## Search over biaxial strain in the (0001) plane for a target minimum optical phonon frequency in TiZnO3 (R-3)

At which biaxial strain in the (0001) plane does the minimum optical phonon frequency of TiZnO3 (R-3) come to 132.39 cm⁻¹, within 0.60 cm⁻¹? SG4 calculations in VASP were used to find out. Only the settings -1.2, 0, +1.2 and +2.4 % were available for runs.

The first run, at 0 %, gave 138.11 cm⁻¹. The result exceeded the target, and a single run did not show which way to go. A second run at -1.2 % gave 140.47 cm⁻¹. A straight line through the last two runs reached the target at about +2.9 %. The nearest available setting was +2.4 %, which gave 128.35 cm⁻¹. A straight-line estimate through the last two results gave roughly +1.2 %. Rounded to the nearest available setting, +1.2 %, this yielded 132.13 cm⁻¹. This satisfied the target value, 132.39 cm⁻¹, within the tolerance. The search was stopped after four runs.

A complete log of the runs, in order of execution, follows.

```
strain (%)  min. optical phonon at Γ (cm⁻¹)
0                                    138.11
-1.2                                 140.47
2.4                                  128.35
1.2                                  132.13
```